**Search for a target Drude plasma energy among crystals of three elements**

The aim is to find which of 13 crystals of three elements has a Drude plasma energy of 4.487 eV, within 0.100 eV. The Drude plasma energy is calculated with PBE in GPAW, one candidate at a time. The following table summarizes the Fermi velocity of the candidates, as obtained in earlier calculations.

```json
[
  {"candidate": "Li2AlAg (F-43m)", "mean Fermi velocity (×10⁵ m/s)": 9.9},
  {"candidate": "ScInAg2 (Heusler)", "mean Fermi velocity (×10⁵ m/s)": 6.1},
  {"candidate": "TaWMo2 (Heusler)", "mean Fermi velocity (×10⁵ m/s)": 7.1},
  {"candidate": "ScInCu2 (Heusler)", "mean Fermi velocity (×10⁵ m/s)": 6.0},
  {"candidate": "AlRu2W (Heusler)", "mean Fermi velocity (×10⁵ m/s)": 2.5},
  {"candidate": "AlCuPt2 (P4/mmm)", "mean Fermi velocity (×10⁵ m/s)": 5.9},
  {"candidate": "Ni2AgSn (Heusler)", "mean Fermi velocity (×10⁵ m/s)": 6.1},
  {"candidate": "TiWC (P3m1)", "mean Fermi velocity (×10⁵ m/s)": 2.2},
  {"candidate": "ZrWSi2 (P-6m2)", "mean Fermi velocity (×10⁵ m/s)": 3.9},
  {"candidate": "TiTaGe2 (R-3m)", "mean Fermi velocity (×10⁵ m/s)": 4.0},
  {"candidate": "CrMoC (P3m1)", "mean Fermi velocity (×10⁵ m/s)": 4.2},
  {"candidate": "TaNbGe (P3m1)", "mean Fermi velocity (×10⁵ m/s)": 4.1},
  {"candidate": "TiMoN (R3m)", "mean Fermi velocity (×10⁵ m/s)": 3.6}
]
```

In earlier results for crystals of three elements, those with a higher Fermi velocity mostly had a higher Drude plasma energy. The search relies on this trend when choosing candidates.

The calculation for TaWMo2, the first candidate, gives 7.278 eV. The value exceeds the target. The next choice is TiMoN, which has a lower Fermi velocity of 3.6 ×10⁵ m/s, and the calculation gives 4.160 eV. A straight line through the last two results places the target at a Fermi velocity of about 4.0 ×10⁵ m/s. Of the remaining candidates, TiTaGe2 comes nearest, with 4.0 ×10⁵ m/s, and it gives 4.122 eV. Here the rule of thumb fails: TiTaGe2 moves the result away from the target. The Fermi velocity alone cannot predict the outcome, so the search proceeds. Because the last result is too low, the search moves to a crystal with a higher Fermi velocity, namely CrMoC (4.2 ×10⁵ m/s). The result is 5.376 eV. The result lies above the target, so the search turns to TaNbGe, whose Fermi velocity of 4.1 ×10⁵ m/s is lower. Its calculated value is 4.424 eV. Since this result is within the tolerance of the target value, the search among the candidates is complete.